Our target is a minimum direct gap of 3.187 eV for Mg3H4Se5 (P-3m1), with a tolerance of 0.020 eV. The setting we vary is the pressure, and each run uses HSE06 in VASP. Before these calculations, the structures had been relaxed with PBE+D3(BJ). Only the settings 0, 2, 4 and 6 GPa can be used for runs.

At 4 GPa, the first calculation gives 3.306 eV.

This is above the target, and one run does not show which way to go, so a second run is made at 6 GPa. It gives 3.173 eV.

That is close enough to 3.187 eV to fall within the tolerance, and the search stops after two runs.